Problem: find the biaxial strain in the (001) plane at which the density of states near the Fermi level of CoCu3 (Pmmm) reaches 0.893 states/eV per atom within 0.006 states/eV per atom. The density of states near the Fermi level is calculated with PBEsol in VASP. Calculations are available only at the following settings: 0, +1, +2 and +3 %.

At 0 % the calculation yields 0.847 states/eV per atom. An extreme setting was used first and gave a value below the target. The search is thus confined to the settings on the opposite side, of which +1 % is taken next. It yields 0.875 states/eV per atom.

A straight line through the two most recent runs puts the target at roughly +1.6 %. The next run uses +2 %, the closest possible setting, and yields 0.905 states/eV per atom. Settings +1 % and +2 % are adjacent, and the target 0.893 states/eV per atom falls between their results. Neither lies within the tolerance. Closest setting: +2 %, with 0.905 states/eV per atom. Estimated setting for the target, by linear interpolation: about +1.6 %.

Every run from the preceding description appears in the table below, in sequence.

```json
[
  {"strain (%)": 0, "DOS within 0.2 eV of the Fermi level (states/eV per atom)": 0.847},
  {"strain (%)": 1, "DOS within 0.2 eV of the Fermi level (states/eV per atom)": 0.875},
  {"strain (%)": 2, "DOS within 0.2 eV of the Fermi level (states/eV per atom)": 0.905}
]
```